We want to find the pressure at which CsCuCl3 (P6_3/mmc) has a density of 3.84 g/cm³, give or take 0.02 g/cm³. The runs use CHGNet 0.3.0 in the chgnet package. Keep in mind that calculations can be run only at 0, 0.5, 1, 1.5 and 2 GPa, so the answer has to be one of these settings.

We start at 0 GPa and obtain 3.61 g/cm³.

The result so far is too low, and pressure raises the density. On that basis the search continues with 1 GPa, which returns 3.84 g/cm³.

The result lies within the tolerance, which completes the search after two runs.